We searched among 11 point defects in crystals that contain selenium for one with a change in volume per atom of -2.09 %, within 0.08 %, calculating the change in volume per atom with PET-OMat-S+D3(BJ) in UPET for one candidate at a time. Values of the distance to the site's neighbours for all candidates are available from earlier calculations and are listed below.

```
candidate	crystal structure	defect	mean distance to neighbours (Å)
Al2SeS	P-6m2	12.5% P	2.304
Se	P3_221	5.56% Sb	2.679
GaInTeSe	P-6m2	12.5% Bi	2.866
WMoSe4	P-6m2	25% Cl	2.568
Ga3InTe2Se2	P3m1	11.1% Sn	2.646
ZnCdTeSe	R3m	Ag-doped, cell of 28 atoms	2.710
Ga8Se5S3	P3m1	Si-doped, cell of 48 atoms	2.375
Ga2SeS	P6_3mc	P-doped, −1.5% biaxial strain in the (0001) plane, cell of 32 atoms	2.316
AlSbSe3	P3m1	14.3% Ti	2.578
ZnHgSeS	Pmm2	P-doped, cell of 32 atoms	2.372
In2SeS	Pmn2_1	25% N	2.125
```

Earlier results for point defects in crystals that contain selenium show that those with a larger distance to the site's neighbours mostly also have a larger change in volume per atom, and this trend guided the choice among the candidates. The search started with Al2SeS with 12.5% P, whose change in volume per atom comes out as -0.73 %. As the value lies above the target, the search continued with In2SeS with 25% N, which has a smaller distance to the site's neighbours of 2.125 Å and gives -2.10 %. Its value matches the target of -2.09 % within the tolerance, so this is the crystal that was sought.